**Screening crystals that contain germanium for a target density**

Which of 12 crystals that contain germanium has a density of 5.1 g/cm³, within 0.1 g/cm³? The density is calculated with LDA in CP2K 2026.2 for one candidate at a time. Candidates and their known mean atomic mass:

| candidate | structure | mean atomic mass (u) |
|---|---|---|
| Zn2SiGeN4 | P2_1 | 35.94 |
| Ge2BiSbSe5 | Cm | 96.76 |
| ZnGeO3 | R-3 | 37.20 |
| MgGeSe3 | R-3 | 66.77 |
| Ge2SnTe2Se | P3m1 | 99.69 |
| Ge4TeSe3 | R3m | 81.88 |
| Si5GeC4 | Imm2 | 26.11 |
| TiGeO4 | F-43m | 30.75 |
| Si3Ge12Sn | Pm | 67.16 |
| Ge7TeSe6 | C2/m | 79.27 |
| Cu2HgGeTe4 | I-42m | 113.84 |
| MgGeP2 | I-42d | 39.72 |

Among crystals that contain germanium, a higher mean atomic mass mostly goes with a higher density, according to earlier results. The search uses this. Starting with Cu2HgGeTe4, the calculation gives 6.8 g/cm³. Too high. Next is Ge7TeSe6, with the lower mean atomic mass of 79.27 u, giving 6.1 g/cm³. The last two results, joined by a straight line, place the target near a mean atomic mass of 29.88 u. TiGeO4, with 30.75 u, is closest of those left. Result: 2.3 g/cm³. Linear estimate: target at mean atomic mass ≈ 66.50 u. The closest remaining candidate, MgGeSe3 at 66.77 u, gives 5.1 g/cm³. With a target of 5.1 g/cm³, this crystal meets the criterion, and no further crystals are needed.